Among 9 crystals of space group Pnma, we seek one with a band gap of 5.42 eV within 0.20 eV. The band gap is calculated for one candidate at a time with r2SCAN+rVV10 in the unnamed code. The candidates and their known mean atomic mass are listed as follows.

| candidate | mean atomic mass (u) |
|---|---|
| SnTeO4 | 51.72 |
| SnSO4 | 35.79 |
| GeTe | 100.11 |
| AsPO4 | 28.32 |
| Sb2Se3 | 96.09 |
| BaCl2 | 69.41 |
| NiGe | 65.66 |
| SnSeO4 | 43.61 |
| RuGe | 86.85 |

For crystals of space group Pnma, prior data suggest that the mean atomic mass and the band gap move in opposite directions: a higher mean atomic mass mostly coincides with a smaller band gap. This relation is used to guide the search.

The initial candidate, SnSeO4, returns a band gap of 3.35 eV.

With the result too low, AsPO4 is selected for its lower mean atomic mass (28.32 u). Its calculated value is 5.43 eV.

Its result meets the target of 5.42 eV, so this is the crystal that was looked for.